Which pressure gives ZnO (zinc blende) a mean nearest-neighbour distance of 1.9580 Å? The tolerance is 0.0020 Å. Runs with PBEsol in VASP settle this. Runs are available only at the following settings: 0, 2, 4 and 8 GPa.

The search starts at 0 GPa. The value there is 1.9740 Å.

The value so far is too high. It is known that pressure usually brings the atoms closer together. The next setting is chosen on the side this points to. That setting is 2 GPa. It gives 1.9652 Å.

The last two runs define a straight line. It meets the target at about 3.6 GPa. At 4 GPa, the nearest setting, the value is 1.9570 Å.

The result matches the target of 1.9580 Å within the tolerance. The search stops after three runs.